## Locating the biaxial strain in the (0001) plane at which LuYRu6C4 (P6/mmm) attains a target density

The aim is to find the biaxial strain in the (0001) plane at which the density of LuYRu6C4 (P6/mmm) reaches 10.34 g/cm³, within 0.01 g/cm³. This is determined by a series of PBEsol calculations in GPAW. Within this study, a crystal can be evaluated at 0, +0.75, +1.5 and +2.25 % only.

The first run, at 0 %, gives 10.44 g/cm³. So far the value is too high. It is known that stretching a crystal usually lowers its density. The search therefore moves to +1.5 %, and the result is 10.24 g/cm³.

The last two results, joined by a straight line, point to about +0.75 %. Calculation at the nearest available setting, +0.75 %, returns 10.34 g/cm³. This is within the tolerance around the target, and no further runs are needed. The search required three runs in total.